Identifying a crystal with a specified band gap among crystals of space group I4_1/a

Among 10 crystals of space group I4_1/a, one with a band gap of 1.24 eV within 0.20 eV is sought. Each candidate is calculated separately using PBE in VASP. From earlier calculations, the formation energy of each candidate is known. The values are given in the following table.

```
candidate,formation energy (eV/atom)
HfTiO4,-3.286
TiV2H4,-0.279
SnSiO4,-2.017
HfGeO4,-2.602
ZrGeO4,-2.550
LiGe,-0.290
CaZnF4,-3.111
ZrSnO4,-2.471
KCoO4,-0.717
ZrSiO4,-3.068
```

Among crystals of space group I4_1/a, a higher formation energy has mostly gone together with a smaller band gap in earlier results, and the choice was made accordingly. The first candidate is ZrSnO4, with a band gap of 3.03 eV. The result is too high, so a crystal with a higher formation energy is chosen next: SnSiO4, with −2.017 eV/atom. It gives 1.74 eV. Since the value is too high, the next candidate should have a higher formation energy. KCoO4 (−0.717 eV/atom) is chosen and gives 0.46 eV. Based on the results and the rule used to guide the search, the crystal sought should have a formation energy between −2.017 eV/atom and −0.717 eV/atom. None of the remaining candidates falls within these limits, so the search was stopped. The nearest value came from SnSiO4 (1.74 eV).